I ask which of 9 crystals of space group Cm that contain oxygen has a band gap of 2.3 eV, within 0.1 eV, and calculate the band gap for one candidate at a time with LDA in VASP 6.6.1. The structures used here had been relaxed beforehand with r2SCAN, not with the method of the calculations themselves. The mean atomic mass of each candidate is already known and is listed below.

| candidate | mean atomic mass (u) |
|---|---|
| CuCNO | 26 |
| BaSrAs2O6 | 47 |
| BaSrSb2O6 | 56 |
| TiNb2WO8 | 45 |
| BaSrBi2O6 | 74 |
| La4C4S3O | 60 |
| Sc2TiSnO7 | 33 |
| Hf2NbWO8 | 63 |
| Mg2Zn3CdO6 | 38 |

Among crystals of space group Cm that contain oxygen, a higher mean atomic mass has mostly gone with a smaller band gap in earlier results. I let this guide which candidate to try.

A first calculation, for Mg2Zn3CdO6, gives a band gap of 1.1 eV.

Since the result lies below the target, I choose a candidate with a lower mean atomic mass. It is CuCNO (26 u), and the result is 2.3 eV.

This crystal fits 2.3 eV, and it ends the search after two runs.